For MoSeS (P-6m2), the strain along [0001] under uniaxial stress is sought at which the band gap equals 0.71 eV within 0.01 eV. The search uses r2SCAN+rVV10 as implemented in VASP 6.6.1. Prior to these calculations, all structures had been relaxed using PBE+D3(BJ). The available runs are restricted to -1, -0.5, 0, +0.5 and +1 %.

The search begins at −1 %, where the value is 0.67 eV.

Next is −0.5 %, which gives 0.70 eV. It was chosen because the first run, at an extreme of the range, gave a value below the target, so only one side of the range was left to search.

The result is within tolerance, which concludes the search.